# The pressure at which Hf2WSiO8 (Pm) reaches a target lattice parameter a

At which pressure does the lattice parameter a of Hf2WSiO8 (Pm) come to 4.655 Å, within 0.001 Å? Calculations with r2SCAN in VASP are used to answer this. Calculations are available only at the following settings: 0, 1.5, 3 and 4.5 GPa.

Starting at 0 GPa, the result is 4.684 Å. Because pressure usually shortens the lattice parameters, a value that is too high points the search towards 1.5 GPa, where the result is 4.675 Å. A linear estimate from the last two runs puts the target at about 4.8 GPa. The closest setting available is 4.5 GPa, and it gives 4.656 Å. This value is acceptable, being within the tolerance, and the search concludes with three runs in all.